An ionisation energy of 5.32 eV, within 0.08 eV, is sought among 10 films with (11-20) faces. For this purpose, the candidates are calculated individually with CP2K 2026.2 at the PBE+D3(BJ) level. Structural relaxation was carried out with PBE before the calculations reported here.

The following table lists the band gap of the candidates as determined in earlier calculations.

```
candidate           crystal structure             film  band gap (eV)
CuInS2(11-20)                    P3m1            5.9 Å           0.45
AlIn2As3(11-20)                  P3m1            8.5 Å           1.12
Al3In2Sb4As(11-20)                R3m            8.9 Å           0.87
AlInAsP(11-20)                    R3m            8.2 Å           1.37
ZnCdO2(11-20)                     R3m            5.1 Å           1.11
SnC(11-20)                   wurtzite  5.4 Å, H-capped           3.02
AlGaO3(11-20)                     R-3            4.9 Å           1.94
KBrO3(11-20)                      R3m           12.1 Å           4.13
CsBiF6(11-20)                     R-3           12.4 Å           2.66
In2AsP(11-20)                     R3m            8.6 Å           1.00
```

In earlier results for films with (11-20) faces, the band gap and the ionisation energy mostly increase together. This relation, limited to films with (11-20) faces, served as a guide in the search.

The search is started with Al3In2Sb4As(11-20), which gives 4.83 eV. Since the value is too low, the search moves to a larger band gap. For AlInAsP(11-20), with 1.37 eV, 5.32 eV is obtained. This is within the tolerance of the target, 5.32 eV, and this crystal is therefore identified as the one sought. The search ended after two runs.